Target: a strain normal to the plane of 0.74 % for CdTe (wurtzite), with a tolerance of 0.20 %. We vary the biaxial strain in the (10-10) plane and calculate each case with PBEsol in CP2K 2026.2. The settings we can actually compute are -1.6, -0.8, +0.8 and +1.6 %, and no others.

At +0.8 % the result is -0.81 %. So far the result is too low. The physics helps here: a crystal that is stretched in a plane usually gets thinner across it. Following that, we run -1.6 % and obtain 1.69 %. A straight line through the last two runs reaches the target at about -0.69 %. The nearest available setting is -0.8 %, and it gives 0.83 %. The result matches 0.74 % within the tolerance, which ends the search after three runs.